Using PBEsol in the unnamed plane-wave code, we compute the maximum zone-centre phonon frequency without LO shift of 11 crystals of space group Cc one by one until a candidate reaches 985.89 cm⁻¹ within 30.00 cm⁻¹.

Earlier calculations provide the bulk modulus of each candidate, listed in the following table.

| candidate | bulk modulus (GPa) |
|---|---|
| Ge2SiN4 | 216.34 |
| CdPbAsP | 52.53 |
| ZrSiN2O | 129.63 |
| Ge2SnN4 | 137.46 |
| CuGe2As3 | 71.82 |
| TiGeN2O | 82.57 |
| TiSiN2O | 108.17 |
| MgAg2SnTe3S | 42.43 |
| Ca2MgSe3 | 37.45 |
| HfSiN2O | 138.90 |
| Ag2HgSnTe3S | 46.65 |

In earlier results for crystals of space group Cc, crystals with a higher bulk modulus mostly show a higher maximum zone-centre phonon frequency without LO shift. The search relies on this trend.

1. Ca2MgSe3 comes first, with a calculated maximum zone-centre phonon frequency without LO shift of 268.68 cm⁻¹.
2. This is too low, so we turn to a crystal with a higher bulk modulus: HfSiN2O, with a bulk modulus of 138.90 GPa, gives 997.67 cm⁻¹.

This crystal fulfils the criterion, which concludes the search.